Goal: find a crystal among 10 crystals that contain silicon with a density of 3.58 g/cm³ ± 0.20 g/cm³. Each candidate gets its own PBE+D3(BJ) run in VASP. Known mean atomic mass for all candidates:

| candidate | structure | mean atomic mass (u) |
|---|---|---|
| ZnGaSiH | P3m1 | 41 |
| VSi2 | P6_222 | 36 |
| ZrSiTe | P4/nmm | 82 |
| NiSi2 | fluorite | 38 |
| GaReSi | P4/nmm | 95 |
| TiSi2 | Cmcm | 35 |
| RhSi | Pnma | 65 |
| HfIn4SiO6 | C2 | 63 |
| SiO2 | P6_3mc | 20 |
| SiC | P1 | 20 |

Past results on crystals that contain silicon point one way. A higher mean atomic mass usually comes with a higher density, and that helps decide what to try. Candidate 1 is ZrSiTe, with a density of 6.59 g/cm³. Too high. Going to a lower mean atomic mass, I picked HfIn4SiO6 (63 u), which gives 6.95 g/cm³. Against the rule of thumb, HfIn4SiO6 moved away from the target. Mean atomic mass is a guide, not the whole story. Since the value exceeds the target, the next candidate should have a lower mean atomic mass. I chose VSi2 (36 u) and obtained 4.84 g/cm³. That's too high, so next is a crystal with a lower mean atomic mass: SiO2, at 20 u. It gives 3.51 g/cm³. So this crystal is the one, and no further candidates need checking.